Finding the right biaxial strain in the (0001) plane for the band gap of K2CdSe2O6 (R-3m)

In this part we want to find the biaxial strain in the (0001) plane at which the band gap of K2CdSe2O6 (R-3m) reaches 3.67 eV, within 0.01 eV. To answer this we ran calculations with PBE in VASP 6.6.1. Our choice was restricted to the settings we could actually run, which were -1, -0.5, 0, +0.5 and +1 %.

We started at -0.5 % and got 3.60 eV. This is too low, and one run cannot tell us which way to go, so we tried +0.5 % next. It gives 3.46 eV. The linear estimate from the last two runs is about -1.00 %. We used -1 %, the nearest available setting, which gives 3.67 eV. That lies within the tolerance of the target, so no more runs are needed.